Search over strain along [001] under uniaxial stress for a prescribed minimum direct gap in MgZnO2 (Cm)

Target: a minimum direct gap of 1.844 eV (tolerance 0.005 eV) for MgZnO2 (Cm), adjusted through the strain along [001] under uniaxial stress. Method: PBE, the unnamed code. Within this data set, the setting takes the values 0, +1.5, +3 and +4.5 % only.

Starting at 0 %, the calculation gives 1.879 eV.

A value that is too high at the very end of the range leaves only the settings on one side to be tried, and the search accordingly moved to +1.5 %, where the result was 1.847 eV.

The deviation from the target of 1.844 eV is within the tolerance, and the search ends after two runs.